# A search among point defects in crystals that contain nitrogen for a chosen defect formation energy

In this section I look among 11 point defects in crystals that contain nitrogen for one whose defect formation energy is 1.7 eV, to within 0.3 eV. Each candidate was calculated in turn with PBEsol, using VASP 6.6.1. For each candidate I already have the outward shift of the neighbours from previous calculations, which the following table lists.

```
candidate,crystal structure,defect,mean outward shift of neighbours (Å)
ZrHfCN,P4/mmm,"C vacancy, cell of 31 atoms",0.1
Zr3CN2,I4/mmm,"Zr vacancy (next to 1 C and 5 N), cell of 29 atoms",0.1
AlGaIn2N4,I-4,"In vacancy (site 1 of 2), +1.5% biaxial strain in the (001) plane, cell of 31 atoms",0.3
InN,zinc blende,"In vacancy, cell of 31 atoms",0.2
W2MoN3,P-6m2,"W-on-Mo antisite, cell of 24 atoms",0.0
TaWCN,Pmm2,"N-on-C antisite, cell of 32 atoms",0.0
SiGeN2O,Cm,"Si-on-Ge antisite, cell of 30 atoms",-0.1
WMo3N4,P-6m2,"Mo vacancy (site 1 of 2), cell of 31 atoms",0.0
SrMg2N2,P4mm,"Sr vacancy, cell of 29 atoms",-0.1
GaAl3N4,P3m1,"Ga-on-Al antisite (site 1 of 3), cell of 32 atoms",0.0
Fe3N,P6_322,"N vacancy, cell of 23 atoms",-0.1
```

In earlier results for point defects in crystals that contain nitrogen, the outward shift of the neighbours and the defect formation energy have mostly risen together, a larger outward shift of the neighbours going with a higher defect formation energy. I follow this trend in picking the next candidate.

The search starts with the N vacancy in Fe3N. Its defect formation energy is 1.3 eV.

The result is below the target. Moving to a larger outward shift of the neighbours, I took the W-on-Mo antisite in W2MoN3, at 0.0 Å, which gives 0.5 eV.

Against the tendency I had assumed, the W-on-Mo antisite in W2MoN3 moves the value away from the target. This shows that the outward shift of the neighbours does not determine everything. The search continues. Since the value falls short of the target, the next candidate should have a larger outward shift of the neighbours. I chose the C vacancy in ZrHfCN (0.1 Å) and obtained 1.5 eV.

This is the crystal I was looking for, so the search ends here, after three runs.